## Picking a crystal with a set density from crystals that contain oxygen

To find a crystal among 12 crystals that contain oxygen with a density of 5.1 g/cm³ (within 0.1 g/cm³), I calculated candidates one at a time using PET-MAD-S 1.6 in UPET. Each candidate's mean atomic mass is already available and listed here.

| candidate | mean atomic mass (u) |
|---|---|
| CdMoSiO6 (P312) | 36.94 |
| MoSnO4F2 (Pmmm) | 39.58 |
| CuCNO (Cm) | 26.39 |
| WMoO6 (P2_1/m) | 46.97 |
| MgSiO3 (Pnma) | 20.08 |
| ZnGeO3 (R3c) | 37.20 |
| MgZn4O5 (I-4m2) | 36.58 |
| ZnBeO2 (P3m1) | 26.60 |
| Zr2HfNbO8 (P-4m2) | 48.49 |
| HfSnO4 (Cmmm) | 60.20 |
| AlAgO2 (P6_3/mmc) | 41.71 |
| Li2AlGaO4 (C2/m) | 21.82 |

Among crystals that contain oxygen, a higher mean atomic mass mostly goes with a higher density, at least in earlier results. That is a useful guide here.

For CdMoSiO6, the first candidate, the calculation gives 5.5 g/cm³. To bring the value down, ZnBeO2 is next, as its mean atomic mass is lower (26.60 u). The result is 4.8 g/cm³. Since the result is below the target, I picked MgZn4O5, with a higher mean atomic mass of 36.58 u, and got 5.1 g/cm³. This crystal matches 5.1 g/cm³ within tolerance, which ends the search.